# Target electron affinity among films that contain tellurium

Which of 10 films that contain tellurium has an electron affinity of 4.121 eV, within 0.040 eV? Candidates were calculated one at a time with r2SCAN in VASP. Values of the band gap from earlier calculations are given below for all candidates.

```
candidate	crystal structure	film	band gap (eV)
La2SbTe3(100)	P4/nmm	8.8 Å	0.371
PbTe(001)	rock salt	12.9 Å	1.406
ZrGeTe4(110)	Cmc2_1	11.6 Å	0.618
CdSnPbTe3(11-20)	P3m1	4.4 Å	1.213
ZnHgTeSe(11-20)	R3m	6.4 Å	1.488
MgHg2Te2S(11-20)	P3m1	8.9 Å	1.411
Cd3TeSe2(10-10)	P6_3mc	7.6 Å	1.463
SnPb4TeS4(11-20)	R3m	4.2 Å	1.597
ZnCd2TeSe2(11-20)	P3m1	4.4 Å	2.390
GeTe(11-20)	R3m	4.2 Å	0.737
```

The choice was guided by earlier results for films that contain tellurium, in which a larger band gap mostly went with a smaller electron affinity. For SnPb4TeS4(11-20), the first candidate, the electron affinity came out as 3.093 eV. The result was too low. Next came La2SbTe3(100), with a smaller band gap of 0.371 eV, which gave 4.383 eV. A straight line through the last two results put the target at a band gap of about 0.620 eV. Of the candidates left, ZrGeTe4(110) came nearest, at 0.618 eV, and gave 4.248 eV. Drawing a straight line through the last two results gave a band gap of about 0.850 eV. GeTe(11-20), at 0.737 eV, was closest among those left and gave 4.087 eV. That result was within the tolerance, and the search among the crystals ended with this one.